Among 8 crystals of four elements, one is to be found whose minimum direct gap equals 0.338 eV within a tolerance of 0.080 eV. The candidates are calculated one after another, with BLYP in SIESTA. Before the values were computed, the structures were relaxed with PBE. For all candidates, the mean atomic mass is known in advance. The values are as follows.

```
candidate    structure  mean atomic mass (u)
Lu2ScAlO6           R3                    52
Zn2Cd3HgTe6       P3m1                   120
BaAl2SnO6           R3                    41
Al2GeSnO6           R3                    34
Al2SnPbO6           R3                    48
NaMg2Ta3O10     P4/mmm                    48
Cd2HgSeS2         P3m1                    95
NaTa3Zn2O10     P4/mmm                    54
```

Earlier results for crystals of four elements show that those with a higher mean atomic mass mostly have a smaller minimum direct gap. This is used to guide the choice of the next candidate.

1. The first candidate is BaAl2SnO6, and its minimum direct gap is found to be 1.858 eV.
2. This is too high, so a crystal with a higher mean atomic mass is taken next: Lu2ScAlO6, whose mean atomic mass is 52 u. It gives 4.755 eV.
3. The result for Lu2ScAlO6 has moved away from the target, contrary to the rule of thumb, so the mean atomic mass is evidently not all that matters. The search is nevertheless continued. As the result is too high, Zn2Cd3HgTe6 is taken next, its mean atomic mass of 120 u being higher. The calculation gives 0.341 eV.

The crystal sought has thus been found, after three runs.